Finding the biaxial strain in the (001) plane for a set volume per atom in FePd3 (Cu3Au type)

Here, PBEsol calculations in VASP locate the biaxial strain in the (001) plane that gives FePd3 (Cu3Au type) a volume per atom of 13.87 Å³ to within 0.02 Å³. Only the settings -1.2, 0, +1.2 and +2.4 % are available for this search.

At 0 %, the first calculation gives 13.99 Å³. The value so far is too high. Since stretching a crystal usually gives it more volume, the search moves to -1.2 %, which gives 13.87 Å³. With this result inside the tolerance, the search concludes after two runs.